**Finding a wanted band gap within sheets that contain gallium**

Among 8 sheets that contain gallium, one with a band gap of 1.6 eV, within 0.1 eV, was sought. Candidates were calculated one after another with r2SCAN+D3(BJ) in GPAW 26.7.0.

Earlier calculations had already given the mean nearest-neighbour distance for every candidate. These values are shown in the table.

```
candidate                   form  mean nearest-neighbour distance (Å)
Ga4TeSeS2           single layer                                2.428
Ga2TeSe     parallel, Te over Se                                2.496
Ga4Se3S                 2 layers                                2.411
Ga4TeSe3            single layer                                2.469
Ga4SeS3                 3 layers                                2.356
Ga2In2Se3S          single layer                                2.509
GaSe        parallel, Se over Ga                                2.446
Ga5InTe6                2 layers                                2.572
```

Earlier results for sheets that contain gallium showed that those with a larger mean nearest-neighbour distance mostly had a smaller band gap. This trend guided the choice of candidates.

For Ga2TeSe, the first candidate, the result was 1.4 eV.

Below target, so the search moved to a smaller mean nearest-neighbour distance: GaSe (2.446 Å) gave 2.1 eV.

A straight line through the last two results put the target at a mean nearest-neighbour distance of about 2.482 Å. Of the remaining candidates, Ga4TeSe3 came nearest (2.469 Å) and gave 2.1 eV.

Across three runs, the closest result was 1.4 eV, obtained for Ga2TeSe. The search rule and these results indicated that the wanted crystal should have a mean nearest-neighbour distance between 2.469 Å and 2.496 Å. None of the untried candidates fell between these values, so the search ended without a match.